Here 10 films with (110) faces that contain ruthenium are screened for a work function of 4.799 eV, within 0.020 eV. The work function of each candidate is computed separately with PBEsol in Quantum ESPRESSO 7.5. Earlier calculations give the mean nearest-neighbour distance of every candidate. These values are collected in the table below.

| candidate | crystal structure | film | mean nearest-neighbour distance (Å) |
|---|---|---|---|
| Fe2RuPb(110) | Heusler | 8.7 Å | 2.513 |
| AlCoNiRu(110) | F-43m | 8.1 Å | 2.452 |
| PtRu2(110) | C2/m | 7.8 Å | 2.540 |
| Al2CoRu(110) | P4/mmm | 8.2 Å | 2.465 |
| TaAlRu2(110) | Heusler | 4.3 Å | 2.516 |
| NiRuSi2(110) | P4/mmm | 6.2 Å | 2.421 |
| Fe2Ni2Ru(110) | – | 8 Å, Ru at the surface | 2.365 |
| Ru(110) | fcc | 9.3 Å | 2.559 |
| TaNbRu2(110) | P4/mmm | 4.3 Å | 2.596 |
| CoRuSi2(110) | P4/mmm | 6.1 Å | 2.374 |

Earlier results for films with (110) faces that contain ruthenium point to a relation between mean nearest-neighbour distance and work function. A larger mean nearest-neighbour distance mostly comes with a smaller work function. The search is guided by this relation.

The search starts with Ru(110), which gives 4.445 eV. A result that is too low calls for a smaller mean nearest-neighbour distance. The candidate AlCoNiRu(110) has 2.452 Å. It yields 4.738 eV. A straight line through the last two results puts the target at a mean nearest-neighbour distance of about 2.430 Å. Of the crystals left, NiRuSi2(110) comes nearest (2.421 Å) and gives 4.804 eV. The target was 4.799 eV, and this result lies within the tolerance. This crystal is therefore the one that was sought.